Finding the pressure that gives ZrNi2Si2 (I4/mmm) a target volume per atom

Using SIESTA 5.4.2 at the WC level, we search for the pressure that brings the volume per atom of ZrNi2Si2 (I4/mmm) to 13.376 Å³ within 0.030 Å³. Runs are available at 0, 2.5, 5 and 7.5 GPa and at no intermediate values.

The first run, at 0 GPa, gives 13.549 Å³.

The value so far is too high. Since pressure lowers the volume per atom, the next run uses 2.5 GPa and gives 13.364 Å³.

This lies within the tolerance of the target, so the search ends after two runs.

By interpolation, a value of exactly 13.376 Å³ lies at about 2.34 GPa.